Our task is to find, among 11 crystals of space group R3, a crystal whose band gap equals 2.011 eV within 0.100 eV. Calculations with PBE in Quantum ESPRESSO are carried out for one candidate at a time. All structures entered the calculations in the form obtained from an earlier relaxation with PBEsol. The table below gives the mean atomic mass of every candidate, which is known beforehand.

| candidate | mean atomic mass (u) |
|---|---|
| AlGaIn2Se6 | 80.02 |
| TaCr3Si4 | 56.16 |
| TiMnCo2O6 | 31.67 |
| LaFeBi2O6 | 70.87 |
| ZrZn2SiO6 | 34.61 |
| MgZnSn2O6 | 42.31 |
| Pd4Si3Ge | 72.82 |
| NaLiTaNbO6 | 39.98 |
| Al4Ni3Pt | 59.89 |
| LuGa2InO6 | 52.52 |
| Al2Ga5BiO12 | 40.18 |

Earlier results for crystals of space group R3 show that those with a higher mean atomic mass mostly have a smaller band gap. This guides the choice of the next candidate.

Starting with Al2Ga5BiO12, we obtain 2.165 eV. Too high a value calls for a higher mean atomic mass. The next candidate is MgZnSn2O6, at 42.31 u, and it yields 2.055 eV. This meets the requirement, and the search is complete after two runs.